The question addressed here is which of 9 films that contain gallium reaches an ionisation energy of 5.985 eV, allowing a deviation of 0.050 eV. Candidates were calculated singly with PBEsol in GPAW. For each candidate, the mean nearest-neighbour distance has already been calculated. These values are collected below.

| candidate | crystal structure | film | mean nearest-neighbour distance (Å) |
|---|---|---|---|
| GaInS3(100) | C2/m | 8.0 Å | 2.3671 |
| Ga2In2SbAs3(010) | Cm | 10.6 Å | 2.5281 |
| GaInSe2(100) | Pmn2_1 | 7.9 Å | 2.5416 |
| LiGaS2(100) | Pmn2_1 | 17.1 Å | 2.2590 |
| Ga5InAs6(010) | Cm | 12.2 Å | 2.4648 |
| CaGaAgSb2(11-20) | P3m1 | 4.5 Å | 2.7379 |
| GaBi(110) | zinc blende | 9.0 Å | 2.7301 |
| Ga3In2SbAs4(010) | Cm | 4.2 Å | 2.4765 |
| AlGa2InS6(010) | Cm | 7.4 Å | 2.2778 |

Within films that contain gallium, the mean nearest-neighbour distance and the ionisation energy have mostly moved in opposite directions in earlier results, those with a larger mean nearest-neighbour distance having a lower ionisation energy. The next candidate is chosen accordingly.

The search begins with CaGaAgSb2(11-20), which gives 4.632 eV.

As the result falls short of the target, the search moves to a smaller mean nearest-neighbour distance. The next candidate, Ga3In2SbAs4(010) (2.4765 Å), yields 5.116 eV.

The next candidate is AlGa2InS6(010), selected for its smaller mean nearest-neighbour distance of 2.2778 Å, since the previous value was too low. Its result is 5.380 eV.

To raise the result, a candidate with a smaller mean nearest-neighbour distance is needed. LiGaS2(100), at 2.2590 Å, gives 5.990 eV.

This crystal meets the target within the tolerance and is the one sought.